For Nb3Sb (Pm-3n), the pressure is sought at which the density equals 9.095 g/cm³ to within 0.020 g/cm³. The runs are done with MACE-MPA-0 in MACE 0.3.16. The available settings are limited to 0, 3, 6 and 9 GPa.

The first run, at 0 GPa, gives 8.834 g/cm³.

So far the value was too low. The next setting, 6 GPa, lies on the side indicated by the fact that pressure raises the density. Its result was 9.089 g/cm³. This lies within the tolerance of the target, so the search ends.